This search aims to find which of 13 crystals of three elements reaches a Sommerfeld coefficient of 1.2 mJ/(K²·mol of atoms), to within 0.1 mJ/(K²·mol of atoms). The calculations use PBEsol+DMFT in w2dynamics, one crystal after another. Before these calculations, the crystal structures had been relaxed with a different method, r2SCAN+D3(BJ). DMFT describes the paramagnet at 600 K.

The table below gathers the maximum instantaneous d-shell moment of each candidate, taken from earlier calculations.

```
candidate,structure,max. instantaneous moment of a d shell (μB)
TiWS4,Cm,1.5
Nb2WS6,P-6m2,1.7
Hf3TiTe8,R-3m,1.5
NiPt2Se6,R-3,1.1
Ti4Te5S3,Cm,1.6
TiPtTe4,P2/m,1.5
PdTeSe,P3m1,0.9
TiTeSe,P2_1/m,1.5
TaNbS4,P-6m2,1.7
Nb2SO3,Pm,1.6
TaNbS4,Pm,1.7
NbSnS4,P2/m,1.7
TaNbS4,C2/m,1.7
```

Earlier results for crystals of three elements offer a useful guide: among them, a larger maximum instantaneous d-shell moment mostly goes with a larger Sommerfeld coefficient. That pattern shapes the choice of which candidate to try.

The search starts with TaNbS4 (C2/m), which gives 1.8 mJ/(K²·mol of atoms). The value lies above the target. A smaller maximum instantaneous d-shell moment is needed, and TiWS4, with 1.5 μB, gives 1.2 mJ/(K²·mol of atoms). That is within the tolerance, so this crystal is the one the search was looking for, found after two runs.